This search looks among 10 films with (100) faces that contain phosphorus for an electron affinity of 4.411 eV within 0.040 eV. Candidates are taken one by one, and each is calculated with HSE06@PBE in GPAW 26.7.0. All calculations start from structures previously relaxed with PBE.

The table below gives the band gap for each candidate, taken from earlier calculations.

| candidate | crystal structure | film | band gap (eV) |
|---|---|---|---|
| LiP5(100) | Pna2_1 | 10.5 Å | 1.3 |
| Ga3SbAsP(100) | Imm2 | 8.2 Å | 1.3 |
| GaAlP2(100) | P-4m2 | 13.6 Å | 1.8 |
| BaZnPF(100) | P4/nmm | 4.2 Å | 1.9 |
| Al6Sb2AsP3(100) | C2 | 12.3 Å | 1.5 |
| Ga5AsP4(100) | Imm2 | 3.9 Å | 2.5 |
| Al2InAs2P(100) | Imm2 | 4.1 Å | 2.6 |
| GaInAsP(100) | Pmn2_1 | 6.2 Å | 1.1 |
| GaIn2P3(100) | I-4m2 | 6.1 Å | 1.2 |
| Ga4AsP2N(100) | – | 8 Å, N at the surface | 2.1 |

We can use a trend from earlier results for films with (100) faces that contain phosphorus: those with a larger band gap mostly show a smaller electron affinity. The first candidate is Ga5AsP4(100), and its electron affinity comes out as 3.444 eV. The value is too low. Al6Sb2AsP3(100), whose band gap is smaller at 1.5 eV, comes next and gives 4.088 eV. Since the result is below the target, the next candidate should have a smaller band gap. We choose GaIn2P3(100) (1.2 eV), which gives 4.431 eV. That is within the tolerance, so the search ends with this crystal.